Finding a target change in volume per atom among yttrium-doped crystals

Starting from 15 yttrium-doped crystals, candidates were calculated one by one with MACE-MPA-0 in MACE 0.3.16 to find one with a change in volume per atom of 1.36 %, within 0.10 %.

Earlier calculations had already given the distance to the site's neighbours for every candidate, as shown in the following table.

| candidate | crystal structure | defect | mean distance to neighbours (Å) |
|---|---|---|---|
| LuPO4 | I4_1/amd | Y-doped, cell of 36 atoms | 2.3452 |
| SrHfP2 | R-3m | Y-doped, cell of 28 atoms | 2.9026 |
| LaBi2 | Cmce | Y-doped, cell of 24 atoms | 3.4108 |
| Hf3Ge2 | P4/mbm | Y-doped, cell of 30 atoms | 2.8375 |
| Hf2Si3C5 | P3m1 | Y-doped, cell of 40 atoms | 2.3094 |
| Zn3CdO4 | Pm | Y-doped, cell of 32 atoms | 2.1585 |
| Cu2ZnSnSe4 | I-42m | Y-doped, cell of 32 atoms | 2.7129 |
| ZrTaC2 | R-3m | Y-doped, cell of 28 atoms | 2.4017 |
| ScTaO4 | P2/c | Y-doped, cell of 24 atoms | 2.2606 |
| CaCuO2 | P4/mmm | Y-doped, cell of 32 atoms | 2.4385 |
| ThGa2 | P6/mmm | Y-doped, cell of 24 atoms | 3.2395 |
| Sc6TeO12 | R-3 | Y-doped, cell of 38 atoms | 2.2718 |
| HfNF | half-Heusler | Y-doped, cell of 48 atoms | 2.3426 |
| ScNi2 | cubic Laves | Y-doped, cell of 24 atoms | 2.9439 |
| CaH2 | Pnma | Y-doped, cell of 24 atoms | 2.2954 |

Candidates were chosen using a trend seen in earlier results for yttrium-doped crystals, where a larger distance to the site's neighbours mostly came with a smaller change in volume per atom.

The first candidate was Y-doped LaBi2, with a change in volume per atom of -0.97 %.

Since the value was too low, Y-doped Hf3Ge2 was calculated next, as its distance to the site's neighbours of 2.8375 Å was smaller. The result was 1.37 %.

The value was within the tolerance, so this crystal was taken as the result of the search.